Using PET-OMat-S in UPET, we calculate the mean nearest-neighbour distance of 11 crystals that contain platinum, one at a time, until we find one at 2.616 Å within 0.020 Å.

The mean atomic mass of the candidates is already available and is listed here.

| candidate | mean atomic mass (u) |
|---|---|
| Al8Ni6CuPt (Pmmm) | 51.7 |
| CoPt6IrSi8 (Cm) | 102.9 |
| AgAuPt2 (C2/m) | 173.8 |
| CoPtSiGe (Pm) | 88.7 |
| La2AlPt3 (R-3m) | 148.3 |
| MnFePdPt (Pmm2) | 103.1 |
| Co2NiPt3 (Cmmm) | 127.0 |
| ZrPtSn (half-Heusler) | 135.0 |
| FeNi4Pt2 (R-3m) | 97.3 |
| ScZnPt (Cmcm) | 101.8 |
| Cr3Pt2Re3 (Amm2) | 138.1 |

When choosing among crystals that contain platinum, it helps that a higher mean atomic mass has mostly gone with a larger mean nearest-neighbour distance in earlier results for such crystals. We let this guide the search.

1. The search opens with CoPtSiGe, whose calculated mean nearest-neighbour distance is 2.386 Å.
2. We are too low, which points to a crystal with a higher mean atomic mass. With 135.0 u, ZrPtSn fits, and it gives 2.776 Å.
3. A linear estimate from the last two results suggests a mean atomic mass of roughly 116.0 u. Co2NiPt3, with 127.0 u, is the nearest candidate left, and its result is 2.629 Å.

This is the crystal that meets the target, found after three runs.